Let us find, among 13 crystals that contain germanium, one whose minimum direct gap is 6.34 eV within 0.20 eV. We calculate the candidates one by one with PBE0@PBE in GPAW 26.7.0. All crystal structures were first relaxed with PBE, and the calculations were then done on those structures.

To guide the choice, we use the mean atomic mass, which is known for all candidates:

\begin{tabular}{lrr}
\hline
candidate & structure & mean atomic mass (u) \\
\hline
GeO2 & rutile & 34.88 \\
SiGe & zinc blende & 50.36 \\
Si3GeO8 & Immm & 23.74 \\
In2GeSnO7 & Cm & 48.45 \\
Ge3N4 & Fd-3m & 39.13 \\
SiGe3N4O2 & P1 & 33.40 \\
SiGeO4 & P-3m1 & 27.45 \\
RuGeS & Pmn2\_1 & 68.59 \\
GeSnO4 & Pmmm & 42.56 \\
SiGeSnO6 & P2 & 35.05 \\
Si7Ge3 & Cm & 41.45 \\
Si2GeN4 & Pm & 26.40 \\
Ge3TeSeS & Cm & 76.09 \\
\hline
\end{tabular}

Earlier results for crystals that contain germanium show that those with a higher mean atomic mass mostly have a smaller minimum direct gap. We use this to guide the choice.

First up is Ge3TeSeS, with a result of 1.47 eV. This is too low, so a crystal with a lower mean atomic mass is chosen next: SiGe3N4O2, with a mean atomic mass of 33.40 u. It gives 5.35 eV. Being below the target, the result points to a lower mean atomic mass. For Si3GeO8 (mean atomic mass 23.74 u), the calculation gave 6.28 eV. The result is close enough, so the search can stop here with this crystal.